Candidates are calculated one after another until one has a maximum zone-centre phonon frequency without LO shift of 149.20 cm⁻¹, within 20.00 cm⁻¹. The pool holds 14 crystals of space group I4/mmm that contain lead. The method is PBEsol in the unnamed code. The table gives the known mean atomic mass for every candidate.

```
candidate   mean atomic mass (u)
ZnPb2H6                    53.98
Hf2Pb3O7                   90.88
In2Pb3O6                   86.11
Zr2Pb3O7                   76.34
Pb3SeS2                   127.45
Ba2PbO4                    77.98
Sc2Pb3O5F2                 69.13
SrVPb2                    138.24
Mo2Pb3O7                   77.12
LaScPb                    130.36
ZnPb2Te2Se                135.66
Tl2Pb3O5F2                 95.70
Ti2Pb3O7                   69.11
MoPb2                     170.12
```

Among crystals of space group I4/mmm that contain lead, a higher mean atomic mass mostly goes with a lower maximum zone-centre phonon frequency without LO shift. This rule comes from earlier results. It is used to pick the next candidate. The search starts with LaScPb. The result is 203.25 cm⁻¹. The value is too high. The search moves to a higher mean atomic mass. For SrVPb2, with 138.24 u, the result is 208.68 cm⁻¹. The step to SrVPb2 went the wrong way. The rule of thumb does not always hold. The mean atomic mass is one factor among others. We need a lower value and turn to MoPb2, with a higher mean atomic mass of 170.12 u. It returns 150.18 cm⁻¹. The crystal matches the target within the tolerance. No further candidates are needed.